Which biaxial strain in the (0001) plane gives Al3GaO6 (R3) a volume per atom of 8.677 Å³, within 0.020 Å³, is the question here, and calculations with LDA in the unnamed plane-wave code settle it. We restrict the runs to -1.5, -0.75, 0, +0.75 and +1.5 %, and no intermediate settings are computed.

We begin at 0 % and obtain 8.586 Å³. The search now has a value that is too low. Because stretching a crystal usually gives it more volume, it turns to +0.75 %, and this run produces 8.677 Å³. This meets the target of 8.677 Å³ within the tolerance, so no further runs are needed.